**The pressure at which Be (hcp) attains a prescribed shear modulus**

The pressure is varied until the shear modulus of Be (hcp) lies within 0.70 GPa of 168.91 GPa. The shear modulus is obtained with PBEsol in VASP. Only the settings 0, 1.5, 3, 4.5 and 6 GPa are available for calculation.

The search starts at 0 GPa, which gives 158.42 GPa.

At the starting setting, which lies at one end of the range, the value came out too low. All remaining candidates lie on one side of this setting. Of these, 1.5 GPa was run next. Its result is 161.88 GPa.

Drawing a straight line through the last two runs gives about 4.5 GPa. At 4.5 GPa, the nearest available setting, the result is 168.54 GPa.

This result matches the target of 168.91 GPa within the tolerance. The search ends here, after three runs.